Screening of crystals that contain zinc for maximum zone-centre phonon frequency without LO shift

This memo describes a search among 8 crystals that contain zinc for one with a maximum zone-centre phonon frequency without LO shift of 427 cm⁻¹, within 9 cm⁻¹. Candidates are calculated one by one with PET-MAD-S 1.6 in UPET. Each candidate is listed below together with its known mean atomic mass.

| candidate | mean atomic mass (u) |
|---|---|
| MgZn5Te5S (P3m1) | 85 |
| SrZnF4 (P4/mmm) | 38 |
| Zn4Te3Se (P-43m) | 90 |
| K2ZnCdSb2 (P-6m2) | 83 |
| ZnAg2SnH8 (P3m1) | 34 |
| Zn3CdTe2Se2 (P3m1) | 90 |
| ZnAlInTe2S2 (C2) | 75 |
| Zn2Pb3Te4Se (C2/m) | 134 |

For crystals that contain zinc, earlier results indicate that the maximum zone-centre phonon frequency without LO shift is mostly lower where the mean atomic mass is higher. This trend is used to select the next candidate.

Starting with K2ZnCdSb2, the calculation yields a maximum zone-centre phonon frequency without LO shift of 192 cm⁻¹. Since the result falls short of the target, the next candidate should have a lower mean atomic mass. This is ZnAlInTe2S2 (75 u), which gives 425 cm⁻¹. The search is therefore complete, with this crystal as the result after two runs.